At which strain along [0001] under uniaxial stress does the mean nearest-neighbour distance of Hf4CN3 (R-3m) reach 2.2697 Å, within 0.0005 Å? Calculations with PET-OMat-S in UPET answer this. Calculations are available only at the following settings: 0, +1, +2 and +3 %.

The first run, at +3 %, gives 2.2797 Å. The value so far is too high. Since stretching a crystal usually moves its atoms apart, the next setting should lie on the side this indicates, so we try +1 %. It gives 2.2727 Å.

A straight line through the last two runs reaches the target at about +0.1 %. The nearest available setting is 0 %, which gives 2.2696 Å. That is close enough to 2.2697 Å, and the search stops after three runs.